Calculations with vdW-DF-C09 in SIESTA 5.4.2 are used to find which of 12 crystals with the zinc-blende structure has a band gap of 1.644 eV, within 0.070 eV. They are made for one candidate at a time. Earlier calculations give the mean nearest-neighbour distance of every candidate. These values are collected in the following table.

| candidate | mean nearest-neighbour distance (Å) |
|---|---|
| CdTe | 2.8204 |
| GaN | 1.9592 |
| GaBi | 2.7664 |
| CdSe | 2.6552 |
| SiSn | 2.6183 |
| TiC | 2.0361 |
| SiGe | 2.4221 |
| ZnO | 1.9714 |
| AlN | 1.9039 |
| GaP | 2.3788 |
| InN | 2.1799 |
| AlP | 2.3856 |

Within crystals with the zinc-blende structure, earlier results show a larger mean nearest-neighbour distance mostly paired with a smaller band gap, and this is what guides the choice here.

The first candidate is CdSe, whose band gap comes out as 0.589 eV. Since the value is too low, the next candidate is InN, with a smaller mean nearest-neighbour distance of 2.1799 Å. Its result is 0.000 eV. Contrary to the rule of thumb, InN lies further from the target. Evidently the mean nearest-neighbour distance is not the whole story, and we continue. To bring the value up, we move to a smaller mean nearest-neighbour distance and take AlN, at 1.9039 Å. The calculation gives 3.246 eV. By a linear estimate the target should lie at a mean nearest-neighbour distance of about 2.0401 Å. No remaining candidate is closer than TiC, at 2.0361 Å, and its result is 0.363 eV. The two latest results, taken on a straight line, point to a mean nearest-neighbour distance of roughly 1.9774 Å. We choose ZnO, whose mean nearest-neighbour distance of 1.9714 Å is the nearest remaining, and obtain 0.779 eV. The value falls short, so we pick GaN, whose mean nearest-neighbour distance is smaller at 1.9592 Å. It yields 1.673 eV. The result meets the target of 1.644 eV within the tolerance, and this crystal is the one sought.